The transverse speed of sound of 12 crystals with the zinc-blende structure is calculated one candidate after another with WC in GPAW, until one is within 0.100 km/s of 1.280 km/s. The table lists the mean atomic mass of the candidates, which is already available.

```
candidate,mean atomic mass (u)
InAs,94.87
ScN,29.48
MgTe,75.95
TaC,96.48
ZnTe,96.49
MgSe,51.64
SiSn,73.40
BP,20.89
HgTe,164.09
SiGe,50.36
MgS,28.18
AlP,28.98
```

Earlier results for crystals with the zinc-blende structure show that those with a higher mean atomic mass mostly have a lower transverse speed of sound. This was used to guide the choice.

The first candidate is BP, with a transverse speed of sound of 7.386 km/s.

The value is above the target, and HgTe, with a higher mean atomic mass of 164.09 u, is tried next. It gives 1.321 km/s.

This crystal is therefore the one that was looked for.